Aim of this experiment: find, among 14 crystals that contain tin, one with an elastic constant C12 of 186 GPa (tolerance 4 GPa). Method: r2SCAN in the unnamed plane-wave code, one candidate after the other. Earlier calculations already give the mean nearest-neighbour distance for every candidate. These values are collected in the following table.

| candidate | mean nearest-neighbour distance (Å) |
|---|---|
| PtSn2 (fluorite) | 2.808 |
| SiSn7 (P3m1) | 2.746 |
| Ge11Sn (P3m1) | 2.479 |
| ZnCdSn2O4 (P4/mmm) | 2.385 |
| Si3Sn (P3m1) | 2.423 |
| NiAgSn2 (P-3m1) | 2.634 |
| GeSnO4 (I4_1/a) | 1.826 |
| CoSn (P6/mmm) | 2.590 |
| SnC (zinc blende) | 2.186 |
| IrSn (P6/mmm) | 2.728 |
| Mg2SiSnO6 (R3) | 1.877 |
| MnNi2Sn (Heusler) | 2.607 |
| Sn3N4 (P6_3/m) | 2.030 |
| GeSn4Te5 (R-3m) | 3.133 |

For crystals that contain tin, earlier results indicate that the elastic constant C12 is mostly lower when the mean nearest-neighbour distance is larger. The next candidate is chosen with this in mind.

1. Run 1: ZnCdSn2O4, which gives 99 GPa.
2. That is too low, so a crystal with a smaller mean nearest-neighbour distance is next: GeSnO4, with a mean nearest-neighbour distance of 1.826 Å. It gives 186 GPa.

This crystal is therefore the one we were looking for, and the search ends after two runs.